We sought the strain along [100] under uniaxial stress at which the minimum direct gap of In2TeSe (Cm) reached 0.321 eV to within 0.006 eV, using PBE+D4 calculations in CP2K. Only the settings -2.4, -1.6, -0.8 and 0 % were accessible to the calculations.

A first run at 0 % gave 0.196 eV.

Because the first run, at an extreme setting, already gave a value that was too low, the search could only move in one direction. -1.6 % came next and gave 0.281 eV.

From a straight line through the last two points, the target lay at about -2.35 %. The run at -2.4 %, the nearest setting, gave 0.321 eV.

It was within the tolerance, so the search stopped there.